Target for Ga2In3P5 (I-4m2): a lattice parameter a of 5.8351 Å, within 0.0020 Å. I vary the share of Ga replaced by Al and calculate each setting with GFN1-xTB in tblite. I can only run the calculations at 0, 25, 50, 75 and 100 %.

The first setting I try is 50 %. Result: 5.8227 Å.

Too low, and the direction is unknown after one run. Second run at 0 %: 5.8107 Å.

Wrong direction. Next run at 75 %, on the other side: 5.8348 Å.

Close enough to 5.8351 Å. I stop the search after three runs.